Task: find the share of S replaced by Se at which the band gap of GeSnS2 (P2_1/c) reaches 0.90 eV within 0.01 eV, using optB88-vdW calculations in SIESTA 5.4.2. The geometries come from an earlier relaxation with r2SCAN+rVV10. Runs are possible only at 0, 12.5, 50, 87.5 and 100 %.

The run at 87.5 % comes out at 0.94 eV.

Too high, and one run shows no direction, so a second run follows at 100 %: 0.90 eV.

This is within the tolerance of the target, so the search ends.